For SrCaPI (Pmm2), the pressure giving a lattice parameter a of 4.466 Å within 0.020 Å is sought through PBE+D3(BJ) calculations in CP2K 2026.2. Runs are available at 0, 1.5, 3 and 4.5 GPa and at no intermediate values.

A first calculation at 0 GPa returns 4.662 Å.

The value so far is too high. Since pressure usually shortens the lattice parameters, the next run uses 3 GPa and gives 4.454 Å.

This value is within the tolerance, and the search stops here after two runs.

By interpolation, a value of exactly 4.466 Å lies at about 2.83 GPa.